## Which of the crystals of space group I-42m has the wanted band gap

We seek, among 8 crystals of space group I-42m, one with a band gap of 1.04 eV (tolerance 0.04 eV). Candidates are calculated one by one with PBEsol in GPAW with local orbitals. Structural relaxation had been carried out beforehand with PBE. The mean atomic mass, already known for each candidate, is listed below.

```
candidate,mean atomic mass (u)
HfAu4S4,122
HfAg4S4,82
MgGa2Se4,69
GaInTl2Se4,114
MnGa2Se4,73
Ga2FeSe4,73
HfCu4S4,62
KAg2PS4,52
```

In earlier results for crystals of space group I-42m, the mean atomic mass and band gap mostly move in opposite directions, a higher mean atomic mass going with a smaller band gap. This shapes the choice.

The calculation for MnGa2Se4, taken first, gives 0.54 eV.

Below target, so the next candidate has a lower mean atomic mass. This is KAg2PS4, at 52 u, giving 1.09 eV.

A straight line through the last two results puts the target at a mean atomic mass of about 54 u. Of those left, HfCu4S4 is nearest (62 u) and gives 1.41 eV.

Against expectation, HfCu4S4 moved away from the target. The mean atomic mass is therefore not decisive on its own. The search continues. Since the value exceeds the target, we choose a higher mean atomic mass: MgGa2Se4 (69 u), which gives 1.03 eV.

That is close enough to the target, so this crystal is the answer.